Which of 15 crystals of space group R-3m has a Fermi velocity of 1.29 ×10⁵ m/s, within 0.20 ×10⁵ m/s? To answer this, the Fermi velocity is computed for each candidate in turn, with RPBE in GPAW 26.7.0. The crystal structures were relaxed beforehand with PBEsol, a different method from the one used for these values.

Known values of the mean atomic mass for all candidates are given in the table.

```
candidate  mean atomic mass (u)
CaHfAs2                    92.1
TiMoC2                     42.0
CuSbS2                     62.4
AlNi                       42.8
FeNi                       57.3
AuSbS2                     95.7
VMoC2                      42.7
NaNiO2                     28.4
GaInP2                     61.6
CdSnTe2                   121.6
NiCu                       61.1
VAgTe2                    103.5
CrMoC2                     43.0
GaInTe2                   109.9
NaRhO2                     39.5
```

In selecting candidates, use was made of the observation that crystals of space group R-3m with a higher mean atomic mass mostly have a higher Fermi velocity, according to earlier results.

AlNi is calculated first and gives 6.36 ×10⁵ m/s. This result is too high, so a crystal with a lower mean atomic mass is taken next: NaRhO2, with 39.5 u. It gives 1.50 ×10⁵ m/s. Since the result is too high, NaNiO2 is chosen next for its lower mean atomic mass of 28.4 u. Its calculated value is 1.34 ×10⁵ m/s. This crystal is therefore the one sought.